We now ask which of 11 crystals of space group C2 has a mean nearest-neighbour distance of 2.3169 Å, within 0.0200 Å. The mean nearest-neighbour distance is calculated with r2SCAN in VASP, one candidate at a time. For every candidate the mean atomic mass is known in advance, as listed below.

```json
[
  {"candidate": "Cd2Cu2Ag2GeSnSe8", "mean atomic mass (u)": 87},
  {"candidate": "V4WMoO16", "mean atomic mass (u)": 34},
  {"candidate": "Al2GaIn4B3Sb10", "mean atomic mass (u)": 92},
  {"candidate": "Sc2In2Sb3F3", "mean atomic mass (u)": 74},
  {"candidate": "ZnGa4CdSe8", "mean atomic mass (u)": 78},
  {"candidate": "CaCu2GeSe2S2", "mean atomic mass (u)": 58},
  {"candidate": "Mg3Zn3Al4N8", "mean atomic mass (u)": 27},
  {"candidate": "V2Mo8Si3Ge3", "mean atomic mass (u)": 73},
  {"candidate": "AlGa3In6P10", "mean atomic mass (u)": 62},
  {"candidate": "Ta2Nb4CN2", "mean atomic mass (u)": 86},
  {"candidate": "In2CuAgTe2Se2", "mean atomic mass (u)": 102}
]
```

To choose among the candidates, we use a trend seen in earlier results for crystals of space group C2: those with a higher mean atomic mass mostly show a larger mean nearest-neighbour distance.

For V2Mo8Si3Ge3, the first crystal we calculate, the mean nearest-neighbour distance is 2.5236 Å.

This is too high, so we turn to a crystal with a lower mean atomic mass: CaCu2GeSe2S2, whose mean atomic mass is 58 u. It gives 2.3450 Å.

Since the value is too high, the next candidate should have a lower mean atomic mass. We take V4WMoO16, with 34 u, which gives 1.7341 Å.

At this point the search has found no crystal that fits. The wanted mean atomic mass should lie between 34 u and 58 u, as the results and the guiding rule indicate, and no candidate left to try lies in that range. Across three runs, the closest value was 2.3450 Å, for CaCu2GeSe2S2.